**Memo: which of the crystals of space group P-4m2 meets the wanted mean nearest-neighbour distance**

I am looking for a crystal among 13 crystals of space group P-4m2 whose mean nearest-neighbour distance is 2.5160 Å, give or take 0.0200 Å. Each candidate is calculated separately with SCAN in GPAW. The mean atomic mass of each candidate is known in advance, as listed here.

```json
[
  {"candidate": "ZnHgSe2", "mean atomic mass (u)": 105.98},
  {"candidate": "KTiCuN2", "mean atomic mass (u)": 35.70},
  {"candidate": "Li2Zn2AsP", "mean atomic mass (u)": 41.76},
  {"candidate": "SiSnC2", "mean atomic mass (u)": 42.70},
  {"candidate": "NaTiCuN2", "mean atomic mass (u)": 32.48},
  {"candidate": "Cd2TeSe", "mean atomic mass (u)": 107.85},
  {"candidate": "In2SbAs", "mean atomic mass (u)": 106.58},
  {"candidate": "GaBAs2", "mean atomic mass (u)": 57.59},
  {"candidate": "AlGa2InP4", "mean atomic mass (u)": 50.64},
  {"candidate": "Ga2AsP", "mean atomic mass (u)": 61.34},
  {"candidate": "Al2Ga2SbAs3", "mean atomic mass (u)": 67.49},
  {"candidate": "Al2SbAs", "mean atomic mass (u)": 62.66},
  {"candidate": "Si3Ge", "mean atomic mass (u)": 39.22}
]
```

I picked the candidate using earlier results for crystals of space group P-4m2, where the mean nearest-neighbour distance is mostly larger when the mean atomic mass is higher. The first calculation, for Cd2TeSe, gives a mean nearest-neighbour distance of 2.7046 Å. The value lies above the target, which points to a lower mean atomic mass. The next candidate is Al2SbAs, with 62.66 u, and it yields 2.5309 Å. That is within tolerance of the target, so this is the crystal the search was for.